# Screening crystals of the CsCl type that contain palladium for a target linear thermal expansion coefficient at 300 K

Among 8 crystals of the CsCl type that contain palladium, a crystal with a linear thermal expansion coefficient at 300 K of 10.69 ×10⁻⁶/K, within 0.30 ×10⁻⁶/K, is sought. Each candidate is calculated in turn with PBEsol using VASP 6.6.1.

The table lists the bulk modulus of the candidates, as obtained in earlier calculations.

| candidate | bulk modulus (GPa) |
|---|---|
| CuPd | 185.15 |
| ScPd | 125.02 |
| MgPd | 104.63 |
| LuPd | 112.61 |
| CaPd | 62.99 |
| InPd | 136.92 |
| LiPd | 86.70 |
| BePd | 192.30 |

Earlier results for crystals of the CsCl type that contain palladium show that a higher bulk modulus mostly comes with a smaller linear thermal expansion coefficient at 300 K. This trend guides the choice of candidates.

The first candidate is ScPd, with a calculated linear thermal expansion coefficient at 300 K of 13.20 ×10⁻⁶/K. Since the value exceeds the target, a crystal with a higher bulk modulus is chosen next. This is CuPd, at 185.15 GPa, which gives 12.04 ×10⁻⁶/K. Too high. Moving to a higher bulk modulus, the next candidate is BePd (192.30 GPa), with a result of 10.81 ×10⁻⁶/K. The result agrees with the target of 10.69 ×10⁻⁶/K within the tolerance. The search ends with this crystal.